The task is to find, among 9 crystals that contain tin, one whose maximum zone-centre phonon frequency without LO shift is 636 cm⁻¹ within 20 cm⁻¹. Candidates are calculated one by one with SevenNet-0, using SevenNet 0.13.0.

For every candidate the volume per atom is already known from earlier calculations. The table below collects these values.

| candidate | structure | volume per atom (Å³) |
|---|---|---|
| Si6GeSn | P-42m | 22.11 |
| Sr3Hf2SnO9 | P-3m1 | 14.10 |
| SnCO4 | P2 | 11.27 |
| MgSn3 | Cmmm | 26.18 |
| SnTeO4 | Cmmm | 13.65 |
| SiGeSn2O8 | Cmmm | 10.69 |
| MnSnBi2O6 | Cm | 15.34 |
| Cu5PdSn2 | Pm | 14.81 |
| HfSiSn2O8 | P2 | 11.19 |

Among crystals that contain tin, a larger volume per atom has mostly gone together with a lower maximum zone-centre phonon frequency without LO shift in earlier results, and the search makes use of this. For Si6GeSn, the first candidate, the calculation gives 400 cm⁻¹. Being too low, the value points to a smaller volume per atom. Accordingly, MnSnBi2O6 (15.34 Å³) is calculated next, giving 585 cm⁻¹. Drawing a straight line through the last two points, one expects the target at a volume per atom of roughly 13.47 Å³. The nearest remaining crystal is SnTeO4, with 13.65 Å³, which yields 649 cm⁻¹. Here the target of 636 cm⁻¹ is met, and the crystal in question has been found after three runs.